Among 12 crystals that contain niobium, the one with a formation energy of -1.2269 eV/atom, within 0.1000 eV/atom, is sought. The formation energy is calculated for one candidate at a time, with SevenNet-l3i5 in SevenNet 0.13.0. Known values of mean atomic mass are given for all candidates in the following table.

```
candidate,mean atomic mass (u)
Nb5SiB2 (I4/mcm),64.28
Ta6Nb (C2/m),168.37
Sc2TaNbO8 (P1),40.98
Ti3NbO8 (C2/m),30.37
Li2MgNb2O7 (I4/mmm),28.00
LuNbSiGeO8 (I-4m2),41.38
Ti2Nb3WN6 (P3m1),53.53
Ti3NbN4 (Pm-3m),36.57
TiNbN2 (P3m1),42.20
Y2ScNbO7 (Cm),38.88
Ti2Nb3CrN6 (P3m1),42.54
LaScTaNbO8 (Cm),48.81
```

For crystals that contain niobium, earlier results indicate that mean atomic mass and formation energy mostly rise together. The candidates are chosen with this in mind. First, Y2ScNbO7 is calculated. The result is -3.2441 eV/atom. The result is too low. A higher mean atomic mass is therefore sought. Ti2Nb3WN6 is chosen (53.53 u), and it gives -1.0399 eV/atom. A linear estimate points to a mean atomic mass of about 52.29 u. Among the remaining crystals, LaScTaNbO8 is closest (48.81 u). For it, -3.0520 eV/atom is found. The search ends without a match. From the results so far and the search rule, the wanted crystal should have a mean atomic mass between 48.81 u and 53.53 u. No untried candidate falls in this range. The closest result was obtained for Ti2Nb3WN6, at -1.0399 eV/atom.